Target for this search: a band gap of 1.048 eV for Al2Ga3InN6 (P3m1), within 0.009 eV, set by choosing the biaxial strain in the (11-20) plane. The runs are done with PBEsol in VASP. For now, the runs are limited to the settings -1, 0, +1 and +2 %.

The first run, at 0 %, gives 1.020 eV.

That is too low, and one run does not show which way to go, so a second run follows at -1 %. It gives 1.043 eV. Here the result falls within the tolerance around the target 1.048 eV, and the search ends.